## Matching a set minimum direct gap: survey of crystals with the rock-salt structure

The task is to find which of 9 crystals with the rock-salt structure has a minimum direct gap of 3.27 eV, to within 0.20 eV. The minimum direct gap is calculated for one candidate at a time with PBE0 in PySCF. All structures were first relaxed at the PBEsol level. For guidance, the mean atomic mass of each candidate, already known, is tabulated below.

| candidate | mean atomic mass (u) |
|---|---|
| GaN | 41.87 |
| CaO | 28.04 |
| BaTe | 132.47 |
| CsF | 75.95 |
| SrSe | 83.30 |
| RbF | 52.23 |
| CaS | 36.07 |
| KF | 29.05 |
| SrTe | 107.61 |

Among crystals with the rock-salt structure, a higher mean atomic mass has generally gone with a smaller minimum direct gap in earlier results, and the search is steered accordingly.

1. First candidate: KF, giving a minimum direct gap of 9.09 eV.
2. Since the value is too high, the search moves to a higher mean atomic mass and takes BaTe (132.47 u), which yields 3.29 eV.

The result lies within tolerance of the target of 3.27 eV, so the search closes with this crystal.